Which pressure brings the density of BaMgBiCl (P4/nmm) to 4.892 g/cm³, give or take 0.020 g/cm³? Runs with PBEsol in VASP 6.6.1 settle it. The available runs cover 0, 0.5, 1 and 1.5 GPa and nothing in between.

Starting from 0 GPa, the calculation gives 4.761 g/cm³.
The value so far is too low. Since pressure raises the density, the next setting to try is 0.5 GPa, which gives 4.851 g/cm³.
The direction was right, but the step was too short. A run at 1 GPa, further along, yields 4.936 g/cm³.
None of the settings works. The target of 4.892 g/cm³ lies between the values from 0.5 GPa and 1 GPa, adjacent settings that both fall outside the tolerance. Of these, 0.5 GPa is closer, with 4.851 g/cm³. Interpolating linearly, the target corresponds to about 0.74 GPa.